In this exercise I search 14 crystals that contain tellurium for a minimum direct gap of 1.22 eV, within 0.10 eV, calculating one candidate at a time with HSE06 in VASP 6.6.1. The crystal structures come from an earlier relaxation with PBE. For each candidate I already have the mean atomic mass, shown in the table below.

```
candidate,structure,mean atomic mass (u)
NaCuTe2H2,Pccm,57
Mg2HgTe2S,P3m1,89
Ge2BiSbTe5,Cm,124
Cs2TeCl6,Fm-3m,67
Li2ZrTeO6,R3,33
AgInTe2,P-4m2,119
Sn2Pb3Te3Se2,I4mm,140
Li3SbTe4O12,P1,42
ZnPbTe2,P3m1,132
LaAgTeO,P3m1,98
Y2MgTe4,P-6m2,102
Zn2TeS,R3m,73
RbK3Te4Se,Imm2,88
K2TiHgTe4,I-42m,105
```

Earlier results for crystals that contain tellurium show that those with a higher mean atomic mass mostly have a smaller minimum direct gap. I use this to choose the next candidate.

The first candidate is Mg2HgTe2S, and its minimum direct gap comes out as 0.98 eV.

This is too low, so I take a crystal with a lower mean atomic mass next: RbK3Te4Se, whose mean atomic mass is 88 u. It gives 1.19 eV.

That fits 1.22 eV within the tolerance, and the search ends after two runs.